Screening films that contain oxygen for a target electron affinity

We looked for a crystal with an electron affinity of 3.3 eV, give or take 0.1 eV, among 8 films that contain oxygen. Candidates were calculated one by one with PBEsol in SIESTA. All geometries were relaxed with PBE first, and the values here were calculated on those. Here is the band gap for each candidate, taken from earlier calculations.

```json
[
  {"candidate": "AlGaO3(100)", "crystal structure": "C2/m", "film": "11.8 Å", "band gap (eV)": 2.84},
  {"candidate": "GeSnO4(010)", "crystal structure": "P2_1/c", "film": "7.0 Å", "band gap (eV)": 1.50},
  {"candidate": "KBrO3(11-20)", "crystal structure": "R3m", "film": "9.1 Å", "band gap (eV)": 4.16},
  {"candidate": "KSbO3(11-20)", "crystal structure": "R-3", "film": "8.2 Å", "band gap (eV)": 2.09},
  {"candidate": "ZnSnO3(100)", "crystal structure": "C2/m", "film": "12.6 Å", "band gap (eV)": 0.45},
  {"candidate": "Sr2TiSnO6(100)", "crystal structure": "I4/m", "film": "11.3 Å", "band gap (eV)": 2.62},
  {"candidate": "Ta2O5(010)", "crystal structure": "Pmmn", "film": "19.7 Å", "band gap (eV)": 0.87},
  {"candidate": "HfO2(001)", "crystal structure": "Pbca", "film": "10.2 Å", "band gap (eV)": 3.59}
]
```

For films that contain oxygen, earlier results point to a rule: a larger band gap usually means a smaller electron affinity. That guides the choice of candidates.

A first calculation for Ta2O5(010) gives an electron affinity of 4.6 eV. The result is above the target, so the next candidate should have a larger band gap. Sr2TiSnO6(100), with 2.62 eV, comes out at 3.4 eV. So this is the crystal we were looking for.